The question is at which biaxial strain in the (0001) plane the in-plane stress of GaIn3N4 (P3m1) reaches −1.2 GPa, within 0.3 GPa. Calculations with PBEsol in VASP 6.6.1 answer it. Runs can be carried out at -1, -0.5, +0.5 and +1 % and at no other settings.

The search starts at +1 %. The result is 2.6 GPa. The current value is too high. From physics, more stretching needs more tensile stress. The search therefore moves to +0.5 %. This run gives 1.3 GPa. The last two runs define a straight line. That line meets the target at about −0.46 %. The next run is at the nearest available setting, −0.5 %, and gives −1.4 GPa. The result lies within the tolerance. The search took three runs in total.